**Searching among crystals that contain aluminium for a target transverse speed of sound**

The question here is which of 10 crystals that contain aluminium has a transverse speed of sound of 3.28 km/s, within 0.10 km/s. The transverse speed of sound is calculated for one candidate at a time with LDA in ABINIT. The following table gives the known mean atomic mass of every candidate.

| candidate | mean atomic mass (u) |
|---|---|
| Al3As2P (I-4m2) | 43.63 |
| Al2BAsP2 (I-4m2) | 33.61 |
| GaAlN2 (R-3m) | 31.18 |
| Al2GaAsP2 (I-4m2) | 43.43 |
| Al3SbAs2 (I-4m2) | 58.76 |
| ScAl2N3 (I-4m2) | 23.49 |
| ScAlN2 (R-3m) | 24.99 |
| NbAlO4 (Cmmm) | 30.65 |
| Al2SbAs (P-4m2) | 62.66 |
| InAlN2 (R-3m) | 42.45 |

As earlier results for crystals that contain aluminium show, those with a higher mean atomic mass tend to have a lower transverse speed of sound, which serves as a guide in choosing candidates.

First, GaAlN2 is calculated, giving a transverse speed of sound of 5.63 km/s. To bring the value down, the next candidate is Al3SbAs2, whose mean atomic mass is higher at 58.76 u. The result is 3.03 km/s. Next comes Al3As2P, chosen for its lower mean atomic mass of 43.63 u because the last result was too low, and it yields 3.60 km/s. Taken together, the three runs narrow the expected mean atomic mass of the wanted crystal to the range between 43.63 u and 58.76 u, with 3.28 km/s as the aim. None of the candidates not yet tried lies in that range, so the search stops here. The closest value obtained was 3.03 km/s, for Al3SbAs2.